To find a density of 4.41 g/cm³ within 0.50 g/cm³ among 9 crystals of space group P-1, the candidates are calculated one by one with PBE in VASP.

The mean atomic mass of each candidate is already known and is listed below.

| candidate | mean atomic mass (u) |
|---|---|
| Ta | 181 |
| BiSbP2 | 98 |
| Ta5W3 | 182 |
| VAl4N5 | 23 |
| Sr4GeN4 | 53 |
| Pd2TeSe5 | 92 |
| Sr | 88 |
| MgZr2N | 55 |
| AuBi5 | 207 |

Among crystals of space group P-1, a higher mean atomic mass mostly goes with a higher density, according to earlier results. The search makes use of this.

First, AuBi5 is calculated, giving a density of 10.67 g/cm³. Because the result is too high, Pd2TeSe5 is calculated next. Its mean atomic mass of 92 u is lower, and it yields 5.71 g/cm³. A straight line through the last two results places the target at a mean atomic mass of about 62 u. Of the remaining candidates, MgZr2N comes closest with 55 u, and it gives 5.09 g/cm³. To bring the value down, the next candidate is Sr4GeN4, with a lower mean atomic mass of 53 u. Its result is 4.75 g/cm³. This is the crystal that was looked for, and the search ends.